We searched for the biaxial strain in the (001) plane that gave Si4Sn (I-4m2) a mean nearest-neighbour distance of 2.425 Å, within 0.002 Å. The calculations used r2SCAN in VASP. Runs were possible only at -2, -1, 0, +1 and +2 %.

At 0 %, the first run gave 2.420 Å. Stretching a crystal usually moves its atoms apart. The value so far was too low, so this fixed the side to search. We ran +2 % and obtained 2.442 Å. One result at 0 % was on one side and one at +2 % on the other. We ran at +1 %, between them, and got 2.431 Å. The target of 2.425 Å fell between the results for 0 % and +1 %. These were neighbours among the settings. Neither came within the tolerance. The search found no setting. The nearest result was 2.420 Å, for 0 %. A linear estimate put the target at about +0.5 %.